Among 10 crystals of space group Pmm2 that contain sulfur, we look for a formation energy of −0.2493 eV/atom, within 0.0500 eV/atom, and run MACE-MPA-0 in MACE 0.3.16 on one candidate at a time.

Earlier calculations give the mean nearest-neighbour distance of each candidate, as the table lists.

| candidate | mean nearest-neighbour distance (Å) |
|---|---|
| Zn3CdTe2SeS | 2.53 |
| CsInSO | 2.43 |
| CsGaSO | 2.29 |
| Zn6Te2SeS3 | 2.46 |
| CsAlSO | 2.24 |
| CsScSO | 2.39 |
| Ge2Sn2TeSeS2 | 2.71 |
| TaInSeS | 2.64 |
| LaNbPb2S2O4 | 2.19 |
| KInSO | 2.35 |

The choice follows a trend in earlier results for crystals of space group Pmm2 that contain sulfur: a larger mean nearest-neighbour distance usually comes with a higher formation energy. The search starts with CsScSO and yields −2.0215 eV/atom. The result falls short of the target. We therefore pick TaInSeS, whose mean nearest-neighbour distance is larger at 2.64 Å, and obtain −0.7700 eV/atom. Too low. The next candidate, Ge2Sn2TeSeS2, has a larger mean nearest-neighbour distance (2.71 Å) and yields −0.2526 eV/atom. This crystal meets −0.2493 eV/atom, and the search concludes.